## The ionisation energy of films with (001) faces and a search for a chosen value

I tried to identify which of 14 films with (001) faces has an ionisation energy matching 4.68 eV within 0.10 eV. For this I ran PBE calculations in GPAW 26.7.0, one candidate at a time. The table below lists the band gap of each candidate, taken from earlier calculations.

| candidate | crystal structure | film | band gap (eV) |
|---|---|---|---|
| NaVO3(001) | C2/c | 11.2 Å | 2.9 |
| NaBiSe2(001) | Fd-3m | 12.1 Å | 1.5 |
| Si2Ge(001) | C2/m | 13.5 Å, H-capped | 0.7 |
| HfO2(001) | rutile | 14.6 Å | 3.6 |
| Si3Ge(001) | C2/m | 13.4 Å, H-capped | 1.0 |
| SrTe2(001) | Pa-3 | 15.9 Å | 1.5 |
| NaI(001) | rock salt | 12.8 Å | 3.7 |
| Sc2AlN3(001) | Immm | 9.2 Å | 0.9 |
| TiO2(001) | C2/m | 19.0 Å | 2.5 |
| ScTaO4(001) | P2/c | 5.1 Å | 2.9 |
| SnSe2(001) | Fd-3m | 11.1 Å | 0.3 |
| Ba2HfO4(001) | I4/mmm | 20.4 Å | 2.8 |
| Ba2PbO4(001) | I4/mmm | 13.4 Å | 1.4 |
| WSBr(001) | F-43m | 5.0 Å | 0.3 |

For films with (001) faces, earlier results suggest that the ionisation energy is mostly higher when the band gap is larger. I used this rule to pick candidates. For SrTe2(001), the first candidate, I got an ionisation energy of 5.02 eV. Since the result was above the target, I moved to a smaller band gap and tried Si3Ge(001) (1.0 eV), which gave 4.74 eV. That meets the target of 4.68 eV within the tolerance, so this is the crystal I wanted, found after two runs.